Tuning the mean nearest-neighbour distance of WMo2 (Fmmm) by strain along [001] under uniaxial stress

A series of PET-OMat-S calculations in UPET was undertaken to establish the strain along [001] under uniaxial stress at which the mean nearest-neighbour distance of WMo2 (Fmmm) lies within 0.002 Å of 2.732 Å. The runs are restricted to 0, +1.5, +3 and +4.5 %, and no other settings are available.

The initial run was made at +3 % and produced 2.720 Å. The result lies below the target. Since one run alone does not indicate the direction of change, a further calculation was performed at 0 %. It gave 2.741 Å. A straight line through the last two runs reaches the target at about +1.3 %. The nearest available setting is +1.5 %, which gave 2.733 Å. The result is within the tolerance, so no further runs are required.